The question was which of 11 films with (110) faces that contain vanadium had a surface energy of 2.7 J/m², within 0.1 J/m². The surface energy was calculated for one candidate at a time with r2SCAN in the unnamed code.

Earlier calculations had provided the mean nearest-neighbour distance for every candidate. These values are given in the following table.

```
candidate,crystal structure,film,mean nearest-neighbour distance (Å)
NbVO4(110),I4_1md,4.7 Å,1.861
V2Cd2O7(110),C2/m,16.6 Å,1.799
VRh8(110),I4/mmm,11.3 Å,2.602
Mg2V2O7(110),C2/m,10.1 Å,1.765
MgVO3(110),Cmcm,4.7 Å,1.735
TiVC2(110),P4/mmm,10.5 Å,2.051
LuVO4(110),I4_1/amd,7.5 Å,1.793
V8Au(110),I4/mmm,6.3 Å,2.542
V2In(110),I4/mmm,11.2 Å,2.518
V(110),bcc,12.6 Å,2.507
VRu(110),CsCl type,12.6 Å,2.523
```

For films with (110) faces that contain vanadium, a larger mean nearest-neighbour distance had mostly coincided with a higher surface energy in earlier results, so candidates were selected with this in mind.

Starting with V8Au(110), the surface energy was found to be 3.3 J/m². As the result lay above the target, V(110) was taken next for its smaller mean nearest-neighbour distance of 2.507 Å, and it gave 2.7 J/m². This was the crystal that had been sought, and the search ended there.